Pt (fcc): finding the pressure that gives a chosen lattice parameter a

We seek the pressure at which the lattice parameter a of Pt (fcc) comes to 3.962 Å, within 0.002 Å. Each run is a calculation with PBE in CP2K 2026.2. Calculations can be run only at the settings 0, 2.5, 5 and 10 GPa.

Starting at 0 GPa, we obtain 3.974 Å. At this stage the value is too high. Because pressure usually shortens the lattice parameters, the search moves to 5 GPa. The result is 3.949 Å. The last two runs define a straight line. It meets the target at roughly 2.4 GPa, so the next run is at 2.5 GPa. The value is 3.961 Å. This meets the target of 3.962 Å within the tolerance. The search stops after three runs.